The aim was to find, among 14 films that contain germanium, a crystal whose ionisation energy is 4.242 eV to within 0.090 eV. Each candidate was calculated separately using LDA in CP2K. The mean nearest-neighbour distance of each candidate is known from earlier calculations and is listed below.

| candidate | crystal structure | film | mean nearest-neighbour distance (Å) |
|---|---|---|---|
| Ge3N4(0001) | P6_3/m | 4.6 Å | 1.756 |
| MgZnGe3O8(100) | – | 10 Å, Zn at the surface | 1.874 |
| GeSn2C(11-20) | R3m | 7.8 Å | 2.238 |
| GeSnTe2(100) | – | 12 Å, Sn at the surface | 2.851 |
| Si2Ge2SnC(100) | Imm2 | 3.8 Å | 2.013 |
| GeSnTeS(11-20) | R3m | 6.2 Å | 2.544 |
| GeSb2Te2Se2(10-11) | R-3m | 10.6 Å | 2.705 |
| CdGeTe2(11-20) | – | 8 Å, Cd at the surface | 2.753 |
| GePbTe2(100) | – | 12 Å, Pb at the surface | 2.881 |
| SiGePbC(11-20) | P3m1 | 7.6 Å | 2.038 |
| MgGe3SnO8(100) | – | 10 Å, Sn at the surface | 1.889 |
| GeTe(11-20) | – | 10 Å, Ge at the surface | 2.703 |
| Ge3Pb2Te5(11-20) | – | 10 Å, Pb at the surface | 2.813 |
| GeSnTeSe(11-20) | R3m | 6.3 Å | 2.615 |

Earlier results for films that contain germanium show that those with a larger mean nearest-neighbour distance mostly have a lower ionisation energy, and this is used to guide the choice of candidates. For the first candidate, GeSb2Te2Se2(10-11), the ionisation energy comes out as 4.695 eV. Since the result is above the target, I chose a crystal with a larger mean nearest-neighbour distance, namely GePbTe2(100) (2.881 Å), which gave 4.210 eV. This crystal is therefore the one that was sought.